Among 15 films with (11-20) faces, find one with an electron affinity of 5.244 eV (tolerance 0.200 eV). Calculations: SCAN in VASP 6.6.1, one candidate per run. Geometries come from an earlier relaxation with PBE. Here are the candidates with their band gap, taken from earlier calculations:

```
candidate         crystal structure                    film  band gap (eV)
GaInSbAs(11-20)                P3m1                   8.7 Å          1.100
Al4GaP5(11-20)                  R3m                   5.8 Å          0.671
CsKBr2(11-20)                  R-3m                   9.9 Å          4.441
LaLu2YO6(11-20)                   –   8 Å, Y at the surface          3.126
AlN(11-20)                 wurtzite                   7.8 Å          3.173
Al2PN(11-20)                   P3m1                   7.0 Å          1.927
Mg3Bi2(11-20)                 P-3m1                   4.7 Å          1.062
BeSnAs2(11-20)                  R3m                   4.0 Å          0.915
Al2AsP(11-20)                   R3m                   6.0 Å          0.547
GaInN2(11-20)                     –  7 Å, Ga at the surface          1.016
BN(11-20)                  wurtzite                  10.2 Å          4.544
LaLu2ScO6(11-20)                  –  8 Å, Sc at the surface          3.163
CsNaCl2(11-20)                 R-3m                   4.4 Å          5.304
KBiO3(11-20)                   R-3c                   6.0 Å          0.375
Al2InSb3(11-20)                P3m1                   9.0 Å          0.966
```

Earlier results for films with (11-20) faces show that a larger band gap mostly goes with a smaller electron affinity, which guides the choice here.

Starting with BeSnAs2(11-20): 4.470 eV.

Too low. A smaller band gap should help, so the next candidate is KBiO3(11-20), with a band gap of 0.375 eV. It gives 5.629 eV.

Joining the last two results by a straight line, the target falls at a band gap of about 0.554 eV. Next is Al2AsP(11-20), at 0.547 eV: 5.120 eV.

So this one matches 5.244 eV, and the search ends here.